Screening films with (100) faces for a set value of ionisation energy

Among 14 films with (100) faces, one is sought whose ionisation energy equals 6.7 eV to within 0.1 eV. Candidates are calculated one by one with PBEsol in VASP.

For each candidate, the band gap is already available from previous calculations.

```json
[
  {"candidate": "MgHg4S5(100)", "crystal structure": "I-4m2", "film": "8.3 Å", "band gap (eV)": 0.94},
  {"candidate": "NaInTeSe(100)", "crystal structure": "C2/m", "film": "4.0 Å", "band gap (eV)": 2.12},
  {"candidate": "HfO2(100)", "crystal structure": "–", "film": "12 Å, O at the surface", "band gap (eV)": 3.97},
  {"candidate": "Cd5Te4Se(100)", "crystal structure": "I-4m2", "film": "6.8 Å", "band gap (eV)": 1.30},
  {"candidate": "Zn5Se2S3(100)", "crystal structure": "C2", "film": "17.3 Å", "band gap (eV)": 1.32},
  {"candidate": "BaSrH2Cl2(100)", "crystal structure": "–", "film": "9 Å, Sr at the surface", "band gap (eV)": 3.85},
  {"candidate": "AlInO3(100)", "crystal structure": "C2/m", "film": "18.9 Å", "band gap (eV)": 2.53},
  {"candidate": "YAgTe2(100)", "crystal structure": "P-42_1m", "film": "3.5 Å", "band gap (eV)": 0.86},
  {"candidate": "Sc3AlN4(100)", "crystal structure": "I4/mmm", "film": "4.4 Å", "band gap (eV)": 0.81},
  {"candidate": "ZnCdHgTe3(100)", "crystal structure": "Imm2", "film": "6.7 Å", "band gap (eV)": 1.15},
  {"candidate": "Cs2S3(100)", "crystal structure": "Cmc2_1", "film": "15.1 Å", "band gap (eV)": 1.43},
  {"candidate": "In5BiSb4(100)", "crystal structure": "Imm2", "film": "9.3 Å", "band gap (eV)": 0.61},
  {"candidate": "Li2GeO3(100)", "crystal structure": "Cmc2_1", "film": "9.6 Å", "band gap (eV)": 3.74},
  {"candidate": "Si5Ge(100)", "crystal structure": "I-4m2", "film": "3.9 Å, H-capped", "band gap (eV)": 2.01}
]
```

Previous results for films with (100) faces relate the two properties. Those with a larger band gap mostly have a higher ionisation energy, and this directs the choice.

The search starts with Sc3AlN4(100), which gives 3.5 eV. Since the value is too low, the search moves to a larger band gap. HfO2(100), with 3.97 eV, gives 7.7 eV. A value above the target calls for a smaller band gap. The choice is AlInO3(100), whose band gap is 2.53 eV, and its result is 6.7 eV. The target was 6.7 eV. This crystal meets it within the tolerance, so the search stops here.